# Search among crystals that contain scandium for a given density

The question is which of 12 crystals that contain scandium reaches a density of 4.688 g/cm³, with a tolerance of 0.090 g/cm³. Candidates are calculated individually with rev-vdW-DF2 in VASP. The candidates and their known mean atomic mass are as follows.

| candidate | mean atomic mass (u) |
|---|---|
| ScB3N4 (Pm) | 16.7 |
| ScBSb2 (Pmma) | 74.8 |
| KScO2 (R-3m) | 29.0 |
| Sc4PbTe7 (P-3m1) | 106.7 |
| ScBN2 (C2/m) | 20.9 |
| Sc2SnTe4 (R3m) | 102.7 |
| ScB5As6 (Amm2) | 45.7 |
| ScNbF8 (Amm2) | 29.0 |
| ScGa3B2N6 (P3m1) | 30.0 |
| ScGaGe2Se5 (P3m1) | 72.8 |
| ScMnSe3 (C2/m) | 67.4 |
| ScSnBiTe4 (R3m) | 126.1 |

Among crystals that contain scandium, a higher mean atomic mass has mostly gone with a higher density in earlier results. The choice of candidates follows this trend.

The search starts with ScGaGe2Se5, which gives 5.307 g/cm³.

The result is too high, so the next candidate has a lower mean atomic mass: ScB5As6, at 45.7 u. It gives 4.717 g/cm³.

With this result the target of 4.688 g/cm³ is met, and the search stops after two runs.